### Ta3VS10 (P4mm): lattice parameter c as controlled by pressure

The question addressed here is what pressure gives Ta3VS10 (P4mm) a lattice parameter c of 10.767 Å, to within 0.040 Å. Each step is a calculation with PBE, carried out in VASP. The available settings are limited to 0, 1, 2, 3 and 4 GPa.

The search begins at 0 GPa, which yields 11.342 Å. It is known that pressure usually shortens the lattice parameters. As the value at this point was too high, 2 GPa was chosen next and returned 10.963 Å. The last two runs, joined by a straight line, point to about 3.0 GPa. Taking the nearest available setting, 3 GPa, gives 10.746 Å. The result falls within the tolerance, which completes the search.